Which of 9 crystals of two elements has a Debye temperature of 415.5 K, within 20.0 K? We calculate the Debye temperature for one candidate at a time, with PBEsol+D3(BJ) in SIESTA.

We already know the mean nearest-neighbour distance of every candidate from earlier calculations. Here they are.

| candidate | mean nearest-neighbour distance (Å) |
|---|---|
| InSb (zinc blende) | 2.8058 |
| InP (wurtzite) | 2.5357 |
| SiC (wurtzite) | 1.8822 |
| CdTe (wurtzite) | 2.7831 |
| GaAs (wurtzite) | 2.4427 |
| GaN (wurtzite) | 1.9425 |
| ZnSe (zinc blende) | 2.4366 |
| GaAs (Pa-3) | 2.4301 |
| GaP (wurtzite) | 2.3473 |

Among crystals of two elements, a larger mean nearest-neighbour distance mostly goes with a lower Debye temperature, as earlier results show. This guides our next pick. InSb goes first. It gives 197.6 K. The value falls short. We choose InP, whose mean nearest-neighbour distance of 2.5357 Å is smaller. The calculation yields 290.9 K. Too low. GaAs (Pa-3) has a smaller mean nearest-neighbour distance, 2.4301 Å. Its result is 335.7 K. Fit a straight line to the last two results. The target sits at a mean nearest-neighbour distance of about 2.2420 Å. GaP, with 2.3473 Å, is the best match left and yields 426.2 K. This crystal fits the target of 415.5 K. We end the search here.